The task here is to pick out, from 11 crystals that contain lead, one with a formation energy of -1.4338 eV/atom to within 0.1000 eV/atom. The formation energy is calculated one crystal after another, using PBEsol in Quantum ESPRESSO 7.5.

Known mean atomic mass for all candidates:

| candidate | structure | mean atomic mass (u) |
|---|---|---|
| IrPbAsP | P3m1 | 126 |
| Pb5SeS4 | I-4m2 | 124 |
| BaZrNbPbO6 | I4/mmm | 62 |
| CdPbSe2 | Pmn2_1 | 119 |
| ZnPbS2 | P-4m2 | 84 |
| CaZr2PbO6 | P4/mmm | 53 |
| CaZr2PbO6 | P4mm | 53 |
| CaGe2PbO6 | Fm-3m | 49 |
| Si5Ge4PbC2 | Pm | 55 |
| Sn2Pb3Te4Se | Cm | 145 |
| SiPb6O8 | P6_3mc | 93 |

For crystals that contain lead, previous results show the formation energy is mostly higher where the mean atomic mass is higher. We use this to pick the next candidate. First candidate: CaZr2PbO6 (P4mm). Its formation energy comes out at -2.9137 eV/atom. Too low. Going to a higher mean atomic mass, I picked SiPb6O8 (93 u), which gives -1.4913 eV/atom. So this crystal is the one, and no further candidates need checking.